## Selecting from crystals of space group Imm2 by longitudinal speed of sound

Which of 8 crystals of space group Imm2 has a longitudinal speed of sound of 3.030 km/s, within 0.100 km/s? We calculate the longitudinal speed of sound one candidate at a time with PET-OMAD-S in UPET.

For every candidate, the mean atomic mass is already known and listed here.

| candidate | mean atomic mass (u) |
|---|---|
| Ag5IBrCl3 | 85.25 |
| B3SbAsP | 43.35 |
| Al3AsPN | 33.47 |
| Zn5TeSe4 | 77.04 |
| Hf2NbCN2 | 81.65 |
| Al2BAsP2 | 33.61 |
| Ga3AsPN | 54.85 |
| Ga3SbAs2 | 80.13 |

In earlier results for crystals of space group Imm2, mean atomic mass and longitudinal speed of sound mostly move in opposite directions: a higher mean atomic mass tends to mean a lower longitudinal speed of sound. We start with Ga3AsPN, whose longitudinal speed of sound comes out as 5.516 km/s. With the result above the target, the next choice is Ag5IBrCl3, which has a higher mean atomic mass of 85.25 u. Its result is 3.095 km/s. That lies close enough to 3.030 km/s, so this is the crystal the search was meant to find.